At which biaxial strain in the (010) plane does TaW5Mo2 (Pm) have a strain normal to the plane of −0.68 %? A deviation of up to 0.20 % is accepted. The search uses EAM calculations run in LAMMPS. No runs can be made at settings other than -2, -1, +1 and +2 %.

The search starts at +2 %. The result is −1.67 %. Status: the value is too low. Known relation: a crystal that is stretched in a plane usually gets thinner across it. Next setting: +1 %. Result: −0.82 %. With −0.82 %, the run at +1 % matches the target of −0.68 %. No further runs are needed.